Screening crystals of space group Fd-3m that contain aluminium for a desired density of states near the Fermi level

The aim is to find, among 8 crystals of space group Fd-3m that contain aluminium, one with a density of states near the Fermi level of 0.18 states/eV per atom within 0.01 states/eV per atom. Candidates are calculated one at a time with PBEsol in VASP 6.6.1.

Values of volume per atom from prior calculations are available for all candidates:

```
candidate  volume per atom (Å³)
MgAl                      19.05
LiAl                      15.85
AlCu                      13.43
ScAl                      18.96
AlAg                      16.68
AlIn                      21.57
ZnAl                      15.92
AlAu                      16.80
```

Within crystals of space group Fd-3m that contain aluminium, earlier data show that crystals with a larger volume per atom mostly also have a higher density of states near the Fermi level. This is used to direct the search.

First, ScAl is calculated, giving 1.25 states/eV per atom.

This is too high, so a crystal with a smaller volume per atom is taken next: LiAl, whose volume per atom is 15.85 Å³. It gives 0.18 states/eV per atom.

The crystal therefore meets the requirement, and the search stops after two runs.